Which of 9 films with (001) faces has an ionisation energy of 3.7 eV, within 0.1 eV? The ionisation energy is calculated for one candidate at a time with PBE in VASP. Earlier calculations provide the band gap of every candidate. The table shows them.

\begin{tabular}{lrrr}
\hline
candidate & crystal structure & film & band gap (eV) \\
\hline
HfO2(001) & Pnma & 9.8 Å & 3.729 \\
Na2InCuP2(001) & P-4m2 & 7.1 Å & 0.150 \\
Y2HfO5(001) & Cmcm & 16.3 Å & 3.050 \\
CsTl2Cl3(001) & – & 11 Å, Tl at the surface & 3.394 \\
ZrTiO4(001) & P2/c & 5.2 Å & 2.998 \\
TlCl(001) & rock salt & 9.8 Å & 2.898 \\
LiInO2(001) & I4\_1/amd & 4.8 Å & 0.634 \\
HfCdO3(001) & C2/m & 14.1 Å & 2.550 \\
NaTmO2(001) & I4\_1/amd & 5.1 Å & 0.360 \\
\hline
\end{tabular}

For films with (001) faces, earlier results link band gap and ionisation energy. A larger band gap usually comes with a higher ionisation energy. The next candidate is chosen on this basis.

The first calculation, for HfCdO3(001), gives 6.2 eV. The value is too high. So the next pick is Na2InCuP2(001), whose band gap is smaller, at 0.150 eV. It gives 2.2 eV. A straight line through the last two results reaches the target at a band gap near 1.050 eV. The closest candidate still left is LiInO2(001) (0.634 eV), which gives 5.3 eV. A straight line through the last two results puts the target at a band gap of about 0.384 eV. Of the candidates left, NaTmO2(001) is closest, at 0.360 eV. It gives 4.2 eV. The expected range for the band gap is 0.150 eV to 0.360 eV. It follows from the results so far and the rule that guided the search. No untried candidate lies inside it. The closest result was NaTmO2(001)'s, at 4.2 eV. The search ends here.